Task: find the biaxial strain in the (001) plane at which the density of ScAl3 (Cu3Au type) reaches 2.95 g/cm³, within 0.01 g/cm³. Each run calculates the density with PBE in VASP. The available settings are -1.5, -0.75, 0, +0.75 and +1.5 %. Runs at other settings are not possible.

The first run, at 0 %, gives 3.02 g/cm³.

With the value too high, the search moves toward +1.5 % because stretching a crystal usually lowers its density. That run gives 2.95 g/cm³. This meets the target 2.95 g/cm³ within the tolerance. The search ends here, after two runs.